The aim was an in-plane stress of 3.75 GPa for Co9S8 (Fm-3m), to within 0.50 GPa, by adjusting the biaxial strain in the (001) plane. The calculations used r2SCAN in VASP. Runs are possible at -2, -1, +1 and +2 % and at no other settings.

At +2 %, the calculation gives 4.88 GPa.

Because more stretching needs more tensile stress, and the current value is too high, the appropriate next step is +1 %. The run there gives 2.60 GPa.

The search ends without a suitable setting. The target of 3.75 GPa lies between the results for +1 % and +2 %, which are neighbouring settings, but neither result falls within the tolerance. The closer of the two is +2 %, with 4.88 GPa. A linear interpolation between the two results reaches the target at roughly +1.5 %.